Screening crystals of space group P6_3/mmc for a given maximum zone-centre phonon frequency without LO shift

The maximum zone-centre phonon frequency without LO shift of 15 crystals of space group P6_3/mmc is calculated one candidate after another with PET-OMat-S in UPET 0.3.1, until one is within 20.00 cm⁻¹ of 231.57 cm⁻¹. For each candidate, the mean nearest-neighbour distance is already known from earlier calculations and is shown in the table.

| candidate | mean nearest-neighbour distance (Å) |
|---|---|
| FeRu3 | 2.5825 |
| HfCuSn | 2.7488 |
| ZrAs | 2.7123 |
| LiAlS2 | 2.2994 |
| CaTaTe3 | 2.9717 |
| BaTiO3 | 2.1735 |
| Ti2SnP | 2.5396 |
| Nb2InC | 2.4142 |
| YAl3NiPd | 2.6508 |
| YNbN2 | 2.2902 |
| Li2AuP | 2.5183 |
| Na3P | 2.8896 |
| GdCrGe3 | 2.6052 |
| YCrGe3 | 2.5967 |
| WN2 | 1.6435 |

For crystals of space group P6_3/mmc, earlier results indicate that the maximum zone-centre phonon frequency without LO shift is mostly lower when the mean nearest-neighbour distance is larger. This rule guided the next choice. The first candidate is YAl3NiPd, with a maximum zone-centre phonon frequency without LO shift of 457.50 cm⁻¹. Since the value is too high, the next candidate should have a larger mean nearest-neighbour distance. CaTaTe3 (2.9717 Å) is chosen and gives 165.27 cm⁻¹. A straight line through the last two results puts the target at a mean nearest-neighbour distance of about 2.8989 Å. Of the crystals left, Na3P comes nearest, at 2.8896 Å, and gives 225.51 cm⁻¹. This is the crystal being searched for, and the search ends after three runs.